The lattice parameter a of Lu2Ti2O7 (Fd-3m) depends on the pressure, and PBEsol runs in GPAW are used to find where it reaches 9.917 Å, within 0.006 Å. Calculations can be performed at 0, 2, 4 and 8 GPa only.

The first run, at 0 GPa, gives 9.979 Å.

It is known that pressure usually shortens the lattice parameters. As the value so far is too high, 4 GPa is the appropriate next setting. It yields 9.917 Å. The target of 9.917 Å is met within the tolerance after two runs.